Aim: find among 12 crystals that contain antimony one whose volume per atom is 20.7 Å³, within 0.5 Å³. Candidates are run one by one with r2SCAN+D3(BJ) in the unnamed code.

The mean atomic mass is available for all the candidates, as follows.

```
candidate      structure  mean atomic mass (u)
NaCdSb              Pnma                 85.72
AlB3SbN3            Pmm2                 27.90
Sb2As2Te3Se3        C2/m                101.31
Ga4GeSb2Te         I-42m                 90.33
AlSb            wurtzite                 74.37
ScSbTeSe2            R3m                 90.45
In2SbAs             P3m1                106.58
Y2Bi2SbCl           P3m1                125.50
Sb2As2Te3S3         C2/m                 87.23
SbTeI               P3m1                125.42
Al3In3SbAs3P2       P31m                 69.49
AlGa2SbAs2          P3m1                 73.01
```

Among crystals that contain antimony, a higher mean atomic mass has mostly gone with a larger volume per atom in earlier results. The search uses this as a guide.

The first candidate is AlSb, and its volume per atom comes out as 29.0 Å³. Above target, hence a candidate with a lower mean atomic mass: AlB3SbN3, with 27.90 u, giving 12.8 Å³. Below target, hence a candidate with a higher mean atomic mass: Al3In3SbAs3P2, with 69.49 u, giving 25.3 Å³. Search closed without a match. On the results so far and the rule guiding the search, the crystal sought should have a mean atomic mass between 27.90 u and 69.49 u, but none of the untried candidates falls in that range. The nearest result was that of Al3In3SbAs3P2, at 25.3 Å³.